### Which strain along [001] under uniaxial stress gives the wanted band gap for KF (rock salt)

I want the strain along [001] under uniaxial stress at which the band gap of KF (rock salt) reaches 6.157 eV, within 0.006 eV. I calculate it with PBEsol in Elk. My choice is limited to -2, -1, 0, +1 and +2 %.

First run, at 0 %: 6.135 eV. Too low, direction unknown. I try −2 % and get 6.170 eV. Drawing a straight line through the last two results, I expect the target at about −1.3 %. At −1 %, the nearest setting, the result is 6.154 eV. This is close enough to 6.157 eV. The search ends after three runs.